We look for the thickness of a film with (010) faces at which Al3Ni (C2/m) has a surface energy of 1.441 J/m². A deviation of up to 0.009 J/m² is accepted. Each run is an LDA calculation with CP2K 2026.2. Only the settings 4.2, 5.6, 6.9 and 8.3 Å are available for runs.

We start at 6.9 Å. The result is 1.385 J/m². This is too low. One run does not show which way to go, so we try 4.2 Å next. It gives 1.508 J/m². The target lies between the results at 4.2 Å and 6.9 Å. So the next run is at 5.6 Å, between them. It gives 1.445 J/m². This value is close enough to the target of 1.441 J/m². The search took three runs.